# Tuning the mean nearest-neighbour distance of SiC (P3m1) by biaxial strain in the (0001) plane

The aim was to find the biaxial strain in the (0001) plane at which SiC (P3m1) attained a mean nearest-neighbour distance of 1.863 Å within 0.001 Å. Calculations were performed with PBEsol in ABINIT 10.8.3. Only the settings -1.5, -0.75, 0, +0.75 and +1.5 % were available for the calculations.

We started at 0 % and obtained 1.884 Å.

It is known that stretching a crystal usually moves its atoms apart. As the current value was too high, -0.75 % was tried next and yielded 1.873 Å.

A linear estimate based on the last two runs gave about -1.43 %, and the next calculation was made at the nearest setting, -1.5 %. It gave 1.863 Å.

With this value within the tolerance, the search ended.